Here we look for a pressure that brings the mean nearest-neighbour distance of Y2TaNbO8 (C222) to 2.021 Å. The tolerance is 0.001 Å. The runs use PBE in VASP. Pick from 0, 1.5, 3 and 6 GPa. Those are the only settings we can run.

First run: at 3 GPa, we get 2.016 Å. The last value was too low. Since pressure usually brings the atoms closer together, the right move is toward 0 GPa. The result there is 2.025 Å. A straight line through the last two runs reaches the target at about 1.3 GPa. The nearest available setting is 1.5 GPa. It gives 2.021 Å. The search ends here, after three runs, since this result meets the target within the tolerance.